# Screening crystals that contain strontium for a chosen mean nearest-neighbour distance

In this exercise, the mean nearest-neighbour distance of 12 crystals that contain strontium is calculated candidate by candidate with r2SCAN+D3(BJ) in GPAW, until one is found at 2.49 Å within 0.05 Å.

The table below gives the mean atomic mass of every candidate, which is known beforehand.

```
candidate           mean atomic mass (u)
SrHg (CsCl type)                     144
SrCaO2 (P-6m2)                        40
SrB6 (Pm-3m)                          22
SrZn2As2 (P-3m1)                      74
SrS (rock salt)                       60
SrPbF4 (P4/nmm)                       62
SrIn (CsCl type)                     101
Sr2AuAs (Heusler)                    112
Sr2SeS (P4/mmm)                       72
Sr3MgO (Pm-3m)                        61
K2SrH2Br2 (P4/mmm)                    47
Sr3Ca5 (I4/mmm)                       58
```

Among crystals that contain strontium, a higher mean atomic mass has mostly gone together with a larger mean nearest-neighbour distance in earlier results. We use this tendency to choose among the candidates. The first calculation, for SrIn, yields a mean nearest-neighbour distance of 3.48 Å. This is too high, so a crystal with a lower mean atomic mass is taken next: K2SrH2Br2, with a mean atomic mass of 47 u. It gives 2.82 Å. Too high a value calls for a lower mean atomic mass. The next candidate is SrB6, at 22 u, and it yields 1.89 Å. The last two results suggest, on a straight line, a mean atomic mass of about 38 u. We therefore calculate SrCaO2, whose mean atomic mass of 40 u is the closest remaining, and obtain 2.46 Å. The result matches the target of 2.49 Å within the tolerance, so this is the crystal we were looking for.